**Finding the biaxial strain in the (001) plane that gives AlInCu2O4 (C2/m) a wanted minimum direct gap**

Question: at what biaxial strain in the (001) plane is the minimum direct gap of AlInCu2O4 (C2/m) equal to 1.221 eV, within 0.007 eV? Method: PBEsol calculations with the unnamed code. Keep in mind that runs can be done at -1, -0.5, 0, +0.5 and +1 % and nowhere in between.

Start with +0.5 %: the result is 1.111 eV. We are too low, and a single run says nothing about the direction. So we also run at 0 %, which gives 1.147 eV.

From the last two runs, a linear estimate puts the target at about -1.03 %. At -1 %, the nearest available setting, the result is 1.217 eV. That is close enough to 1.221 eV, so we stop.